The task is to find the share of Sr replaced by Ba at which SrCl2 (fluorite) has a Poisson's ratio of 0.3341, give or take 0.0003. We use PBEsol in Quantum ESPRESSO and try one setting after another. Only 0, 25, 50, 75 and 100 % are available as settings for the runs, and any answer must be chosen from among them.

The first run is made at 75 % and gives a value of 0.3332. That lies below the target, and one run alone cannot tell us the direction. A second run at 25 % gives 0.3299. Using a straight line through the last two points, we estimate that the target lies at about 89 %. The run at 100 %, the nearest available setting, yields 0.3340. The result lies within the tolerance, which means the search is finished. Reaching 0.3341 took three runs.